## Controlling the maximum zone-centre phonon frequency without LO shift of ZrB2 (P6/mmm) by biaxial strain in the (11-20) plane

The question is at which biaxial strain in the (11-20) plane the maximum zone-centre phonon frequency without LO shift of ZrB2 (P6/mmm) reaches 794.7 cm⁻¹, within 3.0 cm⁻¹. Calculations with PET-OMat-S in UPET answer it. Calculations are available only at -2.4, -1.6, -0.8 and 0 %, so the answer must be chosen from these settings.

In the first run, at −2.4 %, the value obtained is 815.1 cm⁻¹. The opening run, at the outermost setting, returned a value that is too high. The remaining candidates all lie on one side of it, so −1.6 % follows, with a result of 793.3 cm⁻¹. This agrees with the target of 794.7 cm⁻¹ within the tolerance, so the search ends after two runs. By interpolation, a value of precisely 794.7 cm⁻¹ is expected near −1.651 %.